Using VASP with LDA, I determine at which thickness of a film with (001) faces the electron affinity of BaCO3 (Pnma) is 1.150 eV, to within 0.020 eV. My calculations are restricted to the settings 4.4, 8.9, 13.3 and 17.7 Å, so I cannot evaluate any value in between.

I start at 13.3 Å. The result is 0.740 eV. This is too low. With only one run, I cannot tell which way to go, so I try 4.4 Å next. It gives 1.146 eV. This is within the tolerance, so I stop here.